The density of LiSbO2 (P3m1) is to reach 4.54 g/cm³ within 0.01 g/cm³. The pressure needed is found by calculations with PBE+D3(BJ) in the unnamed plane-wave code. Calculations can be run at 0, 1, 2 and 4 GPa and at no other settings.

At 0 GPa: 4.46 g/cm³.

As pressure raises the density, a value that is too low points to 1 GPa. That run gives 4.54 g/cm³. That matches 4.54 g/cm³ within tolerance, and the search stops here, after two runs.